Searching crystals of space group Cmcm that contain oxygen for a given band gap

This search looks for a crystal with a band gap of 4.3 eV, within 0.2 eV, among 10 crystals of space group Cmcm that contain oxygen. The band gap is calculated with PBEsol in SIESTA 5.4.2, one candidate at a time.

Earlier calculations provide the starting data. The table lists the mean nearest-neighbour distance for each candidate.

```json
[
  {"candidate": "BaCoSeO", "mean nearest-neighbour distance (Å)": 2.2742},
  {"candidate": "CaSO4", "mean nearest-neighbour distance (Å)": 1.6406},
  {"candidate": "BaNiSeO", "mean nearest-neighbour distance (Å)": 2.2501},
  {"candidate": "Al2O3", "mean nearest-neighbour distance (Å)": 1.8801},
  {"candidate": "MgMoO3", "mean nearest-neighbour distance (Å)": 2.0418},
  {"candidate": "SrNiO2", "mean nearest-neighbour distance (Å)": 2.0233},
  {"candidate": "MgSn2O5", "mean nearest-neighbour distance (Å)": 2.0478},
  {"candidate": "MgZr2O5", "mean nearest-neighbour distance (Å)": 2.0287},
  {"candidate": "MoO3", "mean nearest-neighbour distance (Å)": 1.7862},
  {"candidate": "NaAuO2", "mean nearest-neighbour distance (Å)": 2.1154}
]
```

For crystals of space group Cmcm that contain oxygen, earlier results show a trend. Where the mean nearest-neighbour distance is larger, the band gap is mostly smaller. The choice of candidates follows this trend. Candidate one is NaAuO2. It yields 0.8 eV. This result is too low. The next candidate therefore has a smaller mean nearest-neighbour distance. It is Al2O3, with a mean nearest-neighbour distance of 1.8801 Å. Its result is 4.4 eV. This crystal is the one that was looked for. The search ends here.